Finding the biaxial strain in the (0001) plane that gives BaCoO3 (P6_3/mmc) a target mean nearest-neighbour distance

Aim: find the biaxial strain in the (0001) plane at which BaCoO3 (P6_3/mmc) has a mean nearest-neighbour distance of 2.0707 Å, within 0.0010 Å, using PBEsol in GPAW. The only available settings are -1, 0, +1 and +2 %.

The search starts at 0 %, which gives 2.0608 Å. The value so far is too low. Since stretching a crystal usually moves its atoms apart, the next run uses +1 %, which gives 2.0677 Å. Still short of the target, the search goes further to +2 %: 2.0746 Å. The results for +1 % and +2 % lie on either side of the target 2.0707 Å, but neither is within tolerance. The closest is +1 % at 2.0677 Å. A straight line between the two results reaches the target at about +1.4 %.